We look for the share of Al replaced by In that brings the mean nearest-neighbour distance of YAlN2 (P3m1) to 1.9902 Å, allowing a tolerance of 0.0100 Å. The calculations use PBEsol in GPAW. Calculations are available only at 0, 33.3, 66.7 and 100 %, so the answer has to be one of these settings.

Starting at 33.3 %, we find 2.0566 Å. This is too high, and a single run does not tell us which way to move, so a second run is made at 66.7 %. It gives 2.1208 Å.

The last step went the wrong way, so the next run is at 0 %, on the other side. It gives 1.9929 Å. That is close enough to 1.9902 Å, and the search stops after three runs.